For SrCa2F6 (I4/mmm), the biaxial strain in the (001) plane is sought at which the band gap equals 6.665 eV, within 0.010 eV. Calculations with PBE, carried out in the unnamed plane-wave code, provide the answer. Only the settings -2, -1, 0, +1 and +2 % are accessible to calculation.

A first calculation at 0 % yields 6.909 eV. This is too high. Since a single run does not show in which direction to proceed, a second run is made at -1 %. It gives 6.938 eV.

The last step was in the wrong direction. A run on the opposite side, at +1 %, gives 6.797 eV. A straight line through the last two runs reaches the target at about +2.9 %. The nearest available setting is +2 %, which gives 6.667 eV. The result is thus close enough to the target, and the search is complete after four runs.